For AlCu2Pt (C2/m), the strain along [100] under uniaxial stress giving a density of 10.651 g/cm³, to within 0.005 g/cm³, was sought through a series of calculations with PBE in GPAW. At no setting other than -2, -1, 0, +1 and +2 % was a run possible.

A first calculation at 0 % yielded 10.675 g/cm³. The value so far was too high. Since stretching a crystal usually lowers its density, the next run used +1 %, which gave 10.649 g/cm³. This met the tolerance, and the search stopped after two runs. Interpolation between the runs placed the exact value of 10.651 g/cm³ at roughly +0.92 %.